Let's search 12 crystals that contain tantalum for one whose shear modulus comes to 129 GPa, within 7 GPa, calculating one candidate at a time with PET-OMat-S in UPET. We can write down the formation energy for each candidate, since earlier calculations already give it:

| candidate | formation energy (eV/atom) |
|---|---|
| TaVTe5Se3 (P1) | −0.3183 |
| Ta2NbN3 (Pmm2) | −1.1426 |
| Ta2VW3C6 (Cm) | −0.2109 |
| Ta5MoC3N3 (Imm2) | −0.6659 |
| TaAl2Cu (I4/mmm) | −0.0274 |
| TaRuN2 (P6_3/mmc) | −0.3599 |
| TaWMo2CN3 (P3m1) | −0.4874 |
| Ta6Si2Ge (P-62m) | −0.3664 |
| Ta3Si5 (Pmmm) | −0.2099 |
| TaMnSi4 (C2/m) | −0.3394 |
| Sc3Ta3Cd2 (P-4m2) | 0.1504 |
| Ta2MoC3 (P-3m1) | −0.3797 |

We can lean on earlier results here. For crystals that contain tantalum, a higher formation energy mostly comes with a lower shear modulus.

Our first calculation is for TaVTe5Se3, which comes to 21 GPa. The result lies below the target. The next candidate therefore has a lower formation energy, namely Ta5MoC3N3 at −0.6659 eV/atom, and gives 161 GPa. A straight line through the last two results puts the target at a formation energy of about −0.5864 eV/atom. Of the candidates left, TaWMo2CN3 is nearest, at −0.4874 eV/atom, and gives 211 GPa. So TaWMo2CN3 is a step the wrong way, which tells us there's more to this than the formation energy. To bring the value down, TaMnSi4 with a higher formation energy (−0.3394 eV/atom) is calculated next: 128 GPa. So the search ends at TaMnSi4, with 128 GPa, after four runs.